## Screening crystals of space group Cmmm for a chosen Fermi velocity

The task is to find which of 11 crystals of space group Cmmm has a Fermi velocity of 3.9 ×10⁵ m/s, within 0.3 ×10⁵ m/s. The Fermi velocity is calculated for one candidate at a time, with AM05 in VASP.

For each candidate, the volume per atom is already known from previous calculations. The table collects these values.

```
candidate  volume per atom (Å³)
TiMo3                    15.306
NbCo2Mo                  12.933
Ag3Au                    16.677
Al3Cu                    14.692
AlCo2Mo                  12.090
TaCo2Mo                  12.993
NiCu                     10.813
NbMo3                    15.745
Co2WMo                   12.545
TiSi                     14.003
TaMo3                    15.783
```

Within crystals of space group Cmmm, the Fermi velocity is mostly higher where the volume per atom is larger. This rule from earlier results directs the search. The search starts with NbMo3. The result is 7.2 ×10⁵ m/s. This result is too high. A crystal with a smaller volume per atom is therefore next. This is TiSi, with a volume per atom of 14.003 Å³. It gives 4.4 ×10⁵ m/s. The straight line through the last two results points to a volume per atom of about 13.692 Å³. The next candidate is TaCo2Mo, at 12.993 Å³. Its value is 3.9 ×10⁵ m/s. The result for TaCo2Mo is 3.9 ×10⁵ m/s. This meets the target.